Searching crystals of three elements for a given formation energy

Which of these 15 crystals of three elements reaches a formation energy of −2.9181 eV/atom, to within 0.1000 eV/atom? Candidates were calculated one by one, PBE in GPAW. For reference, here is the mean nearest-neighbour distance of every candidate, taken from earlier calculations:

```json
[
  {"candidate": "MgGeN2 (Pna2_1)", "mean nearest-neighbour distance (Å)": 1.94},
  {"candidate": "ZrTeO (half-Heusler)", "mean nearest-neighbour distance (Å)": 2.76},
  {"candidate": "ZrHfSi4 (F222)", "mean nearest-neighbour distance (Å)": 2.65},
  {"candidate": "Zn2TeSe (P-4m2)", "mean nearest-neighbour distance (Å)": 2.55},
  {"candidate": "AlGa5P6 (P3m1)", "mean nearest-neighbour distance (Å)": 2.40},
  {"candidate": "HfSi2O6 (C222)", "mean nearest-neighbour distance (Å)": 1.67},
  {"candidate": "LuGaPb (Imma)", "mean nearest-neighbour distance (Å)": 2.92},
  {"candidate": "YAl2N3 (Cmcm)", "mean nearest-neighbour distance (Å)": 2.00},
  {"candidate": "Cs4TlF5 (C2/m)", "mean nearest-neighbour distance (Å)": 2.95},
  {"candidate": "NaAuBr3 (C2/m)", "mean nearest-neighbour distance (Å)": 2.59},
  {"candidate": "KNbSe3 (R3m)", "mean nearest-neighbour distance (Å)": 2.65},
  {"candidate": "KSbP2 (Fd-3m)", "mean nearest-neighbour distance (Å)": 3.05},
  {"candidate": "Zn2CdS3 (I-4m2)", "mean nearest-neighbour distance (Å)": 2.40},
  {"candidate": "BaSrAl8 (Cmmm)", "mean nearest-neighbour distance (Å)": 2.84},
  {"candidate": "YVO4 (I4_1/a)", "mean nearest-neighbour distance (Å)": 1.84}
]
```

In crystals of three elements, the mean nearest-neighbour distance and formation energy have mostly moved together in earlier results: a larger mean nearest-neighbour distance, a higher formation energy. That is used to pick the next candidate.

LuGaPb first: −0.1641 eV/atom.

Above target, so the next candidate has a smaller mean nearest-neighbour distance: YVO4 at 1.84 Å. It gives −2.9629 eV/atom.

This crystal meets the target within the tolerance. Total: two runs.